Density of SiGe (wurtzite) as a function of biaxial strain in the (0001) plane

Which biaxial strain in the (0001) plane gives SiGe (wurtzite) a density of 4.03 g/cm³, within 0.01 g/cm³? Runs with Tersoff in LAMMPS 22 Jul 2025 settle it. The search is limited to -2.4, -1.6, -0.8 and 0 %, as runs at other settings are not possible.

The first run, at -2.4 %, gives 4.08 g/cm³.

So far the result is too high. Because stretching a crystal usually lowers its density, the search moves to -0.8 %, which gives 3.98 g/cm³.

The last two results, joined by a straight line, hit the target at about -1.60 %. A run at -1.6 %, the nearest setting, gives 4.03 g/cm³.

This meets the target of 4.03 g/cm³ within the tolerance, and the search ends after three runs.

Below are the runs in sequence, as described above.

\begin{tabular}{lr}
\hline
strain (\%) & density (g/cm³) \\
\hline
-2.4 & 4.08 \\
-0.8 & 3.98 \\
-1.6 & 4.03 \\
\hline
\end{tabular}